**The uniaxial stress of B2SbAs (R3m) as a function of strain along [0001] under uniaxial stress**

A series of PBEsol calculations in GPAW 26.7.0 was undertaken to establish the strain along [0001] under uniaxial stress at which the uniaxial stress of B2SbAs (R3m) lies within 0.800 GPa of -9.313 GPa. It should be noted that results can be obtained only at -3, -1.5, +1.5 and +3 %.

The initial run was made at +3 % and produced 7.871 GPa.
It is established that more stretching needs more tensile stress. Given that the value so far is too high, the next setting to examine is -1.5 %, and its result is -4.306 GPa.
On a straight-line estimate through the last two results, the target lies at about -3.4 %. The next run was therefore made at -3 %, the nearest possible setting, and gave -8.816 GPa.
This lies within the tolerance of the target, and the search is concluded after three runs.

The runs described above are listed below in the order in which they were carried out.

| strain (%) | uniaxial stress (GPa) |
|---|---|
| 3 | 7.871 |
| -1.5 | -4.306 |
| -3 | -8.816 |